**Search for the biaxial strain in the (001) plane at which Pd3PtSiGe3 (Pm) reaches a target volume per atom**

The volume per atom of Pd3PtSiGe3 (Pm) is to reach 15.985 Å³, within 0.030 Å³, by choice of the biaxial strain in the (001) plane. Runs use PBE in the unnamed code. Calculations can be run at -2, -1, 0, +1 and +2 % only.

A first run at 0 % yields 16.291 Å³. The current value is too high. It is known that stretching a crystal usually gives it more volume. The next setting is therefore -1 %, giving 16.140 Å³. Taking the last two runs as a straight line, the target falls at about -2.0 %. The closest setting available, -2 %, yields 15.993 Å³. This meets the target within the tolerance. The search ends after three runs.